## Reaching a target Fermi velocity in GeSn (Fmmm) through the shear strain between [100] and [010]

The question is at which shear strain between [100] and [010] the Fermi velocity of GeSn (Fmmm) reaches 8.60 ×10⁵ m/s, within 0.01 ×10⁵ m/s. I answered it with PBE calculations in VASP. The set of possible settings is fixed: 0, +1.2, +2.4 and +3.6 %.

A first calculation at +2.4 % returns 8.71 ×10⁵ m/s. The value is above the target. With a single point the direction is unknown, so I tried +3.6 % next, which gives 8.60 ×10⁵ m/s. That result is within the tolerance of the target, which ends the search.